The task here is to find the thickness of a hydrogen-capped film with (11-20) faces at which Si3Sn (R3m) has a minimum direct gap of 1.041 eV, allowing 0.030 eV either way. The calculations use PBE in Quantum ESPRESSO. For this question, I am limited to 6.1, 8.1, 10.2 and 12.2 Å.

At 8.1 Å the calculation gives 1.186 eV. The value is too high. With only one run I cannot tell in which direction to move, so I try 12.2 Å next and obtain 0.912 eV. The target lies between the results at 8.1 Å and 12.2 Å, so I try 10.2 Å, which lies between them. It gives 1.029 eV. That is close enough to the target of 1.041 eV, and I stop after three runs.

The following table gives all of these runs in the order in which I made them.

```json
[
  {"thickness (Å)": 8.1, "minimum direct gap (eV)": 1.186},
  {"thickness (Å)": 12.2, "minimum direct gap (eV)": 0.912},
  {"thickness (Å)": 10.2, "minimum direct gap (eV)": 1.029}
]
```